**Matching a target defect formation energy within zinc vacancies**

One at a time, candidates from 12 zinc vacancies are calculated with SevenNet-l3i5 in SevenNet, until one shows a defect formation energy of 2.365 eV within 0.100 eV.

The table below lists the outward shift of the neighbours of every candidate, taken from earlier calculations.

| candidate | crystal structure | defect | mean outward shift of neighbours (Å) |
|---|---|---|---|
| ZnO | zinc blende | Zn vacancy, cell of 31 atoms | 0.203 |
| ZnRu2Ge | P4/mmm | Zn vacancy, cell of 31 atoms | −0.037 |
| Mg3ZnO4 | Cmmm | Zn vacancy, −1% biaxial strain in the (001) plane, cell of 31 atoms | 0.081 |
| ZnCu2PbS4 | I-4 | Zn vacancy, cell of 31 atoms | −0.020 |
| Mg4Zn3O7 | Cm | Zn vacancy (site 3 of 3), cell of 27 atoms | 0.128 |
| ZnAl2O4 | spinel | Zn vacancy, cell of 27 atoms | 0.088 |
| BaZnAsF | P4/nmm | Zn vacancy, cell of 31 atoms | 0.023 |
| Zn3Te2Se | Cmc2_1 | Zn vacancy (site 1 of 3), cell of 23 atoms | −0.245 |
| Zn5CdO6 | Pmm2 | Zn vacancy (site 2 of 3), cell of 23 atoms | 0.204 |
| MgZn2CdO4 | P3m1 | Zn vacancy (site 1 of 2), cell of 31 atoms | 0.208 |
| MgZnO2 | R-3m | Zn vacancy, cell of 31 atoms | 0.108 |
| Zn3TeSeS | P3m1 | Zn vacancy (next to 3 S and 1 Se), cell of 23 atoms | −0.030 |

The choice is guided by a trend seen in earlier results for zinc vacancies: those with a larger outward shift of the neighbours mostly show a higher defect formation energy. First, the Zn vacancy in MgZn2CdO4 is calculated. Its defect formation energy is 5.365 eV. That is too high, so a crystal with a smaller outward shift of the neighbours comes next: the Zn vacancy in ZnRu2Ge, whose outward shift of the neighbours is −0.037 Å. It gives 2.319 eV. Since the value is within the tolerance, this crystal is the answer, and no further crystals need to be checked.